Among 11 films with (010) faces, one with a density of states near the Fermi level of 0.47 states/eV per atom, within 0.03 states/eV per atom, is sought. The density of states near the Fermi level is obtained with PBE in Quantum ESPRESSO, one candidate per run. The table lists the mean nearest-neighbour distance of each candidate, taken from earlier calculations.

```
candidate        crystal structure                     film  mean nearest-neighbour distance (Å)
NiIrSi2(010)                Pmc2_1                   11.9 Å                               2.3277
BaLaBi(010)                   Imm2                    7.8 Å                               3.4840
Al2Ni3Sb2(010)                  Cm                    3.9 Å                               2.4214
Ti2Al3Cu(010)                   Cm                    3.8 Å                               2.5268
HfTiC2(010)                   Pmmn                    4.5 Å                               2.1445
VMoGe4(010)                 P2_1/m                    5.2 Å                               2.5412
Fe4Ni(010)                    Fmmm                    8.0 Å                               2.4430
Zr3Ru2WSi3(010)               Amm2                    5.9 Å                               2.5668
GeSn(010)                     Fmmm                   10.9 Å                               2.7473
Ta2ReW2Mo(010)                   –  14 Å, Re at the surface                               2.7046
Zr3CN2(010)                   Immm                    4.6 Å                               2.2237
```

The choice is guided by earlier results for films with (010) faces: a higher density of states near the Fermi level is mostly found where the mean nearest-neighbour distance is larger.

Fe4Ni(010) is calculated first and gives 0.95 states/eV per atom. Above target. Next is HfTiC2(010), chosen for its smaller mean nearest-neighbour distance (2.1445 Å), with the result 0.15 states/eV per atom. On a linear estimate, the target corresponds to a mean nearest-neighbour distance of about 2.2639 Å. Among the candidates not yet tried, Zr3CN2(010) is closest with 2.2237 Å. Its result is 0.48 states/eV per atom. This crystal meets the target, which ends the search.